Looking among crystals of space group P3m1 for one with a given density

Out of 14 crystals of space group P3m1, which one has a density of 9.0 g/cm³ within 0.3 g/cm³? Candidates are calculated one at a time with LDA in VASP to answer this. Each candidate comes with a known mean atomic mass, listed here.

| candidate | mean atomic mass (u) |
|---|---|
| Al3As2P | 43.6 |
| Ni2AuPtSi2 | 94.3 |
| SiGeP2 | 40.7 |
| AlWN2 | 59.7 |
| YAlN2 | 36.0 |
| GaIn2Sb2As | 103.0 |
| TiFe8W3 | 87.2 |
| CaMn2BiSb | 96.1 |
| Re2TeS3 | 99.4 |
| YScO3 | 36.4 |
| AlGaSbAs | 73.3 |
| Ga4AsN3 | 49.5 |
| YInN2 | 57.9 |
| ZnCdSe2 | 83.9 |

Since earlier results for crystals of space group P3m1 show that a higher mean atomic mass mostly comes with a higher density, that relation is used to decide which candidate to try. The search begins with TiFe8W3, for which the density is 12.7 g/cm³. As the result lies above the target, the search continues with AlWN2, where the mean atomic mass is lower at 59.7 u, and obtains 9.1 g/cm³. This crystal fits the requirement, so no further candidates need to be checked.